### Finding the biaxial strain in the (0001) plane at which Pt2SnSe6 (P-3m1) reaches the wanted mean nearest-neighbour distance

The task is to find the biaxial strain in the (0001) plane at which Pt2SnSe6 (P-3m1) has a mean nearest-neighbour distance of 2.605 Å, within 0.002 Å. I use rev-vdW-DF2 calculations in Quantum ESPRESSO 7.5 for it. Keep in mind that the setup allows 0, +1, +2 and +3 % and nothing else.

I start at +3 % and get 2.635 Å. The value so far is too high. Since stretching a crystal usually moves its atoms apart, I move to +1 %, which gives 2.614 Å. A straight line through the last two results points to about +0.1 %. I run 0 %, the closest setting available, and it gives 2.604 Å. It falls within the tolerance, which ends the search after three runs.